The question addressed here is what biaxial strain in the (100) plane gives WMoSe4 (Pmma) an in-plane stress of −2.030 GPa, to within 0.400 GPa. Each step is a calculation with MACE-MPA-0+D3(BJ), carried out in MACE. The available settings are limited to -2, -1, +1 and +2 %.

The first run, at +2 %, gives 4.358 GPa.

The current value is too high, and more stretching needs more tensile stress. The search therefore continued with −1 %, which produced −2.264 GPa.

That lies close enough to −2.030 GPa, and the search stops after two runs.